# On the pressure required for a given lattice parameter a in Sc5C3N (P6_3mc)

This page records a search for the pressure that brings the lattice parameter a of Sc5C3N (P6_3mc) to 3.702 Å (tolerance 0.003 Å), using PBEsol as implemented in Quantum ESPRESSO. Results can be obtained at 0, 1.5, 3 and 6 GPa, but not at intermediate or further settings.

A first calculation at 0 GPa gives a value of 3.708 Å. The result up to this point is too high. Given that pressure usually shortens the lattice parameters, the setting 1.5 GPa is taken next, and it gives 3.694 Å. Between the adjacent settings 0 GPa and 1.5 GPa, the results bracket the target of 3.702 Å, yet both lie outside the tolerance. The best available choice is therefore 0 GPa, which gives 3.708 Å. By linear interpolation, the target corresponds to about 0.6 GPa.